Locating a crystal with a set maximum zone-centre phonon frequency without LO shift among crystals that contain boron

Of 11 crystals that contain boron, which reaches a maximum zone-centre phonon frequency without LO shift of 600.8 cm⁻¹, within 30.0 cm⁻¹? Calculations with SevenNet-l3i5 in SevenNet answer this, one candidate at a time.

The mean atomic mass of each candidate is already known:

| candidate | structure | mean atomic mass (u) |
|---|---|---|
| Cr3B2 | P4/mbm | 36 |
| InPd6BBi | P-6 | 108 |
| BaCaRuBO6 | F-43m | 39 |
| In3BN4 | P3m1 | 51 |
| MnFe2PdB2 | Cmm2 | 49 |
| CoNiB | Fmmm | 43 |
| MnFe2PtB2 | Cmm2 | 64 |
| LiZnB2 | P-6m2 | 23 |
| NbB2 | P6/mmm | 38 |
| TiW2B6 | R-3m | 53 |
| CeIr3B | Pm-3m | 146 |

Earlier results for crystals that contain boron show that a higher mean atomic mass mostly goes with a lower maximum zone-centre phonon frequency without LO shift. This guides the choice of candidates.

1. Starting with InPd6BBi gives a maximum zone-centre phonon frequency without LO shift of 395.6 cm⁻¹.
2. The value falls short of the target, so the next candidate has a lower mean atomic mass. TiW2B6, at 53 u, gives 833.9 cm⁻¹.
3. The value lies above the target, so MnFe2PtB2 is chosen for its higher mean atomic mass, 64 u. It yields 596.7 cm⁻¹.

This meets the target within the tolerance, so the search ends here with this crystal.